Which of 10 crystals that contain silver has a density of 7.5 g/cm³, within 0.3 g/cm³? We calculate the density one candidate at a time with PBE in VASP. The table below lists the mean atomic mass of each candidate, which is already known.

```
candidate,mean atomic mass (u)
Ag3Ir (Pnnm),128.96
In7Ag4Sb (R3m),113.08
Cd4AgAu3Sb4 (P-43m),136.29
GaInAg2O4 (P-6m2),58.03
LuAgF4 (R-3m),59.81
AgAu4 (R-3m),179.15
Rb2ScAgBr6 (Fm-3m),80.32
InAgSe2 (I-42d),95.16
VAg3O4 (C2/c),54.82
CaZrAg2Pb2 (P-62m),126.91
```

Among crystals that contain silver, a higher mean atomic mass has mostly gone with a higher density in earlier results. We use that to guide the choice. Our first calculation is for InAgSe2 and gives 5.5 g/cm³. That is too low, so a crystal with a higher mean atomic mass is next: In7Ag4Sb, whose mean atomic mass is 113.08 u. It gives 7.3 g/cm³. That fits the target of 7.5 g/cm³, so this crystal is the answer.